One of 11 crystals that contain chlorine is wanted with an elastic constant C12 of 40.17 GPa, within 3.00 GPa. Candidates are calculated one at a time with vdW-DF-cx, using SIESTA 5.4.2.

Earlier calculations already provide the volume per atom of each candidate, listed in the table below.

\begin{tabular}{lrr}
\hline
candidate & structure & volume per atom (Å³) \\
\hline
KHgCl3 & cubic perovskite & 28.2 \\
CsSnCl3 & cubic perovskite & 34.8 \\
K5ICl4 & R-3m & 33.7 \\
Cd2I3Cl & R-3m & 33.5 \\
NiCl2 & R-3m & 19.3 \\
KPbCl3 & cubic perovskite & 34.7 \\
AlInPCl & R3m & 23.3 \\
LiNbCl6 & R-3 & 22.7 \\
Zn2NCl & P3m1 & 16.5 \\
MgCl2 & CdI2 type & 22.6 \\
Mg2PCl & R3m & 25.8 \\
\hline
\end{tabular}

For crystals that contain chlorine, previous calculations show that those with a larger volume per atom usually have a lower elastic constant C12, and the search makes use of this trend. The search starts with KHgCl3, which gives 26.05 GPa. Since the value is below the target, the search moves to a crystal with a smaller volume per atom, namely Mg2PCl (25.8 Å³), which gives 41.73 GPa. The result sits close enough to the target to settle the matter, and the search ends with this crystal after two runs.